**Which of the crystals of space group P3m1 has the effective hole mass we need**

Here is how I searched 9 crystals of space group P3m1 for an effective hole mass of 1.236 mₑ, to within 0.040 mₑ. Each candidate was calculated separately with PBEsol in VASP.

From earlier calculations, the band gap of each candidate is already known:

```
candidate    band gap (eV)
ScGa4BN6             2.225
LiAg2BrCl2           1.606
YScGaN3              0.712
Mg2ZnCdS4            1.874
AlGaTlP3             0.508
Mg7HgTe2S6           0.400
Mg3AsP               1.010
BeHgS2               0.759
Rb2KTaNb2O9          2.167
```

Among crystals of space group P3m1, a larger band gap has mostly gone with a larger effective hole mass in earlier results. I let that steer which candidate to try.

I started with Rb2KTaNb2O9, whose effective hole mass came out at 1.651 mₑ. The result exceeded the target, and a candidate with a smaller band gap was chosen, Mg3AsP at 1.010 eV. This gave 0.233 mₑ. From a linear estimate based on the last two results, the target should be near a band gap of 1.828 eV. The closest remaining candidate is Mg2ZnCdS4, at 1.874 eV, which gave 0.568 mₑ. After three runs, I have to stop the search without a match. Going by the results so far and the rule I used to pick candidates, the crystal we want should have a band gap between 1.874 eV and 2.167 eV, but none of the candidates I haven't tried yet falls in that range. The closest I got was Rb2KTaNb2O9's, at 1.651 mₑ.